For Mo (bcc), the volume per atom depends on share of Mo replaced by Ta. The aim is a value of 15.86 Å³, within 0.10 Å³. The calculations are done with PBEsol in VASP 6.6.1. The settings at which a calculation may be performed are restricted to 0, 25, 50, 75 and 100 %.

The search begins at 100 %. There the value is 17.68 Å³. The first run used a setting at one end of the range. Its result was too high. Only settings on one side remain. The next run uses 75 %. It gives 16.97 Å³. Draw a straight line through the last two results. It meets the target near 36 %. The closest setting is 25 %, which gives 15.82 Å³. The target is met within the tolerance. That ends the search after three runs.

The table shows each run in turn. The first row is the first run made.

```json
[
  {"share replaced (%)": 100, "volume per atom (Å³)": 17.68},
  {"share replaced (%)": 75, "volume per atom (Å³)": 16.97},
  {"share replaced (%)": 25, "volume per atom (Å³)": 15.82}
]
```